# Screening point defects in crystals that contain iridium by substitution energy

A substitution energy of 1.96 eV, within 0.10 eV, is sought among 13 point defects in crystals that contain iridium. The substitution energy of each candidate is obtained separately from a PBE calculation in the unnamed code.

For each candidate the change in volume per atom is already known from earlier calculations, and these values are collected in the following table.

| candidate | crystal structure | defect | change in volume (%) |
|---|---|---|---|
| Al4CuIr | R-3m | Ag-doped, cell of 24 atoms | 1.3 |
| AlIr | P3m1 | Cd-doped, −3% biaxial strain in the (0001) plane, cell of 32 atoms | 1.1 |
| Ti3Ir | Pm-3n | Pt-doped, cell of 32 atoms | 0.2 |
| Al3Ir | P6_3/mmc | Cu-doped, cell of 48 atoms | -0.3 |
| AuIrMo6 | Pm-3 | Pt-doped, cell of 32 atoms | -0.4 |
| LaIrGe3 | I4mm | Sb-doped, cell of 25 atoms | 2.0 |
| TaCo2Ir | P4/mmm | Ag-doped, cell of 32 atoms | 0.5 |
| Al3Cu2PtIr2 | Cmm2 | Fe-doped, cell of 32 atoms | -0.4 |
| NiPtIr2Si4 | Pm | Sb-doped, cell of 32 atoms | 2.2 |
| PtIr7 | C2/m | Ga-doped, cell of 32 atoms | -0.2 |
| Pt3IrSi4 | Pm | Sb-doped, cell of 32 atoms | 2.4 |
| IrWO5 | Amm2 | Mo-doped, cell of 28 atoms | -0.1 |
| Al2Ir | P4/mmm | Ag-doped, cell of 24 atoms | 1.6 |

The choice is guided by earlier results for point defects in crystals that contain iridium, in which the change in volume per atom and the substitution energy mostly rise together.

The search opens with Mo-doped IrWO5, for which the result is 0.63 eV. That is too low, so a crystal with a larger change in volume per atom is chosen next: Ag-doped Al4CuIr, whose change in volume per atom is 1.3 %. It gives 2.05 eV. This meets the target of 1.96 eV within the tolerance, so this crystal is the match, after two runs.